**Finding the strain along [0001] under uniaxial stress at which SiO2 (P3_121) reaches a target volume per atom**

To determine at which strain along [0001] under uniaxial stress the volume per atom of SiO2 (P3_121) comes to 12.73 Å³ (within 0.02 Å³), we performed a series of BKS calculations with LAMMPS. Runs can be carried out only at -2, -1, 0, +1 and +2 %, with no intermediate settings.

We began at -1 %, which yields 12.64 Å³. So far the value is too low. It is known that stretching a crystal usually gives it more volume, and the search therefore continues with +1 %, for which we obtain 12.81 Å³. A straight line through the last two runs reaches the target at about +0.1 %. The nearest available setting is 0 %, which gives 12.72 Å³. This value is within the tolerance, so the search ends after three runs.